A target mean nearest-neighbour distance of 1.903 Å for SiC (zinc blende), within 0.004 Å, is approached by varying the share of Si replaced by Ge, with each run computed using PET-OMAD-S in UPET. The accessible settings were limited to 0, 25, 50, 75 and 100 %, and no intermediate values were considered.

The first run, at 50 %, gives 1.916 Å. Being too high, this value is followed by a second run at 75 %, which is needed to determine the direction of change and gives 1.929 Å. The target is estimated at roughly 25 % by a straight line through the last two points. The calculation is performed at the nearest available setting, 25 %, giving 1.901 Å. This satisfies the target of 1.903 Å: at 25 %, a value of 1.901 Å is obtained after three runs.